So here's the problem: for SiO2 (rutile), what strain along [110] under uniaxial stress gives a lattice thermal conductivity at 300 K of 59 W/(m K), to within 1 W/(m K)? We'll work it out with PET-MAD-S 1.6 calculations in UPET. The set of possible runs is limited to -2, -1, 0, +1 and +2 %.

We start at 0 % and get 75 W/(m K). The result is too high. To find out which direction helps, we make a second run at +2 %, which comes out at 59 W/(m K). That meets the target of 59 W/(m K) within the tolerance. The search took two runs in total.